**Selecting, from crystals that contain cadmium, a crystal of given band gap**

The aim is to identify which of 10 crystals that contain cadmium has a band gap of 0.93 eV, to within 0.08 eV. The band gap is calculated with PBEsol+U in VASP, one candidate at a time. For each candidate, the mean nearest-neighbour distance has been determined in previous calculations, as summarised in the table below.

```
candidate            mean nearest-neighbour distance (Å)
Cd2HgSeS2 (Imm2)                                    2.55
MgCd3Se2S2 (P3m1)                                   2.55
ZnCdSeS (R3m)                                       2.42
Mg2ZnCdTe4 (P3m1)                                   2.73
Ba3CdP2O (P4/mmm)                                   2.55
CdS (wurtzite)                                      2.53
ZnAl4CdO8 (F-43m)                                   1.94
Be4CdSe4S (Imm2)                                    2.24
SrZnCdAs2 (P3m1)                                    2.72
ZnCd2Br4F2 (I4/mmm)                                 2.31
```

Among crystals that contain cadmium, a larger mean nearest-neighbour distance has generally been found to accompany a smaller band gap in earlier results. The selection of candidates is guided accordingly. For Cd2HgSeS2, the first crystal considered, the band gap comes out as 0.21 eV. This value is too low, so a crystal with a smaller mean nearest-neighbour distance is considered next: ZnCdSeS, whose mean nearest-neighbour distance is 2.42 Å. It gives 0.69 eV. Drawing a straight line through the two most recent results, the target corresponds to a mean nearest-neighbour distance of roughly 2.35 Å. Among the candidates left, ZnCd2Br4F2, with 2.31 Å, lies closest, and its calculation gives 1.72 eV. After three runs, the search ends without a match. The results so far, read together with the rule that guided the search, place the wanted crystal at a mean nearest-neighbour distance between 2.31 Å and 2.42 Å. However, none of the remaining candidates falls within this interval. The closest result was that of ZnCdSeS, at 0.69 eV, against a target of 0.93 eV.